To find the biaxial strain in the (0001) plane at which BaTiO3 (R3m) had a refractive index of 2.44, within 0.01, a series of PBEsol calculations was run in VASP 6.6.1. Runs were possible at 0, +1.5, +3 and +4.5 % and at no intermediate or further settings.

The first run, at +3 %, gave 2.37.

The value lay below the target, but one run did not indicate the direction of change. A second run at +4.5 % gave 2.33.

A linear estimate from the last two runs put the target at about +0.4 %, so the next run was made at the nearest available setting, 0 %. It gave 2.45.

The search was therefore finished, having reached 2.44 within the tolerance.